Finding a crystal with a set mean nearest-neighbour distance among crystals of space group Cm

Among 12 crystals of space group Cm, we looked for a mean nearest-neighbour distance of 2.54 Å to within 0.03 Å, calculating one candidate at a time with SevenNet-0 in SevenNet 0.13.0. The candidates and their already known mean atomic masses were as follows.

```
candidate    mean atomic mass (u)
Al2Ga2As3P                   56.1
TaV2MoO8                     42.2
Al3Co2Ag                     51.1
ZrHfSi2O8                    37.8
Ba3Al2SnO8                   50.9
Zr2SiGeO8                    34.3
Al2Ga3P5                     41.8
InGe2SbTe5                  113.3
Si3GeO8                      23.7
CsRbNa2H4O4                  27.7
Lu2AlGaO6                    54.3
MgGeO3                       29.0
```

Among crystals of space group Cm, a higher mean atomic mass had mostly gone with a larger mean nearest-neighbour distance in earlier results, and we chose candidates accordingly. The first candidate was MgGeO3, and its mean nearest-neighbour distance came out as 1.85 Å. The value was below the target. We moved to a higher mean atomic mass and took Al2Ga2As3P (56.1 u), which gave 2.43 Å. Since the result was too low, we chose InGe2SbTe5, with a higher mean atomic mass (113.3 u). Its result was 2.85 Å. No crystal was found. The rule used for the search, together with the results up to that point, placed the required mean atomic mass between 56.1 u and 113.3 u. None of the remaining candidates had a value there. Of the crystals computed, Al2Ga2As3P came closest, with 2.43 Å.